The search covers 9 crystals that contain phosphorus, looking for a minimum direct gap of 2.230 eV give or take 0.080 eV. Each candidate is calculated in turn, with PBEsol in ABINIT 10.8.3. The structures used here were relaxed in advance at the PBE level. The candidates, with their known mean atomic mass:

| candidate | mean atomic mass (u) |
|---|---|
| B2PN (P3m1) | 17 |
| Al3AsP2 (P3m1) | 36 |
| Al5As2P3 (R3m) | 38 |
| BP (zinc blende) | 21 |
| Ga5InAs3P3 (P3m1) | 65 |
| GaIn3P4 (P-43m) | 67 |
| AlGa2P3 (I-4m2) | 43 |
| Ga3AsP2 (P3m1) | 58 |
| B6P (R-3m) | 14 |

Earlier results for crystals that contain phosphorus show that those with a higher mean atomic mass mostly have a smaller minimum direct gap. This guides the choice here, though the rule is drawn from crystals that contain phosphorus only.

The search starts with Ga5InAs3P3, whose minimum direct gap comes out at 0.380 eV.

That is too low, so next comes a crystal with a lower mean atomic mass: BP, at 21 u. It gives 3.350 eV.

A straight line through the two latest results meets the target at a mean atomic mass of about 38 u. Al5As2P3 (38 u) is the nearest still untried, and it gives 2.049 eV.

Joining the last two points with a straight line gives a mean atomic mass near 36 u. Al3AsP2, with 36 u, is nearest among the rest and gives 2.253 eV.

That result meets the target of 2.230 eV, and the search stops after four runs.